Target: a volume per atom of 21.70 Å³ for Si3Ge5 (R3m), within 0.02 Å³. Setting varied: strain along [0001] under uniaxial stress. Each run is calculated with LDA in SIESTA. The workflow accepts 0, +0.75, +1.5 and +2.25 % as settings and no others.

At 0 %, the first run yields 21.59 Å³.

It is known that stretching a crystal usually gives it more volume. As the value so far is too low, +0.75 % is the appropriate next setting. It yields 21.70 Å³. That lies within the tolerance, which ends the search.